Looking through crystals that contain indium for a crystal of the right maximum zone-centre phonon frequency without LO shift

We want to find, among 17 crystals that contain indium, one with a maximum zone-centre phonon frequency without LO shift of 181 cm⁻¹ (within 30 cm⁻¹). Each candidate is calculated in turn using MACE-MPA-0 in MACE.

Earlier calculations give the bulk modulus for every candidate, listed below.

| candidate | structure | bulk modulus (GPa) |
|---|---|---|
| AlIn4As2P3 | Cm | 67 |
| Y3In2N5 | R-3m | 146 |
| Ga2In2SiO8 | C2/m | 143 |
| AlGaIn2Sb4 | P-4m2 | 45 |
| V2InN | P6_3/mmc | 111 |
| AlIn4Sb2As3 | R3m | 48 |
| Al2Ga3InAs3N3 | P31m | 79 |
| InCuO2 | P6_3/mmc | 109 |
| Sc3InO6 | Cm | 143 |
| InTlP2 | R3m | 64 |
| GaInS3 | R-3 | 79 |
| Sr2InPO6 | P4/mmm | 120 |
| Ga4InP5 | R3m | 76 |
| Sc2AlInS6 | R3 | 80 |
| InNiSn2 | P-6m2 | 56 |
| Zr2InSi | P6_3/mmc | 96 |
| In3AuSn | Cm | 38 |

Among crystals that contain indium, the earlier results show a trend: a higher bulk modulus mostly comes with a higher maximum zone-centre phonon frequency without LO shift. This tells us where to look.

1. Starting with V2InN, the calculated maximum zone-centre phonon frequency without LO shift is 392 cm⁻¹.
2. Too high, so the next choice is GaInS3, whose bulk modulus is lower at 79 GPa. The result is 320 cm⁻¹.
3. That is too high, so the next candidate should have a lower bulk modulus: InNiSn2, with 56 GPa. It gives 179 cm⁻¹.

With this result the crystal counts as a match for 181 cm⁻¹, and no further candidates need to be checked.